We wish to determine the strain along [11-20] under uniaxial stress that brings the uniaxial stress of AlGa5As2P4 (P3m1) to −0.703 GPa, to within 0.200 GPa. The calculations are made in UPET with PET-OMat-S. The available settings are limited to -1.6, -0.8, +0.8 and +1.6 %, and the answer must be sought among these.

Our starting point is +0.8 %, which gives 0.840 GPa. The current value is too high. From physics we expect the following: more stretching needs more tensile stress. Following this, we continue with −1.6 % and obtain −1.681 GPa. Assuming a straight line through the two most recent points, we expect the target at about −0.67 %. The run at −0.8 %, the nearest available setting, gives −0.819 GPa. Since this value is close enough to the target of −0.703 GPa, the search is complete. It took three runs.